For Al3InAs2P2 (Pmm2), the strain along [100] under uniaxial stress that gives a band gap of 1.260 eV, within 0.010 eV, is sought with PBE calculations in VASP. Available settings for runs: -1.6, -0.8, 0, +0.8 and +1.6 %, and none in between.

A first calculation at 0 % yields 1.187 eV.

This is below the target. To find the direction, a second run follows at -1.6 %, giving 1.038 eV.

On a straight line through the last two points, the target lies at about +0.78 %. A run at the nearest setting, +0.8 %, gives 1.256 eV.

This is within tolerance of the target, 1.260 eV, and the search ends after three runs.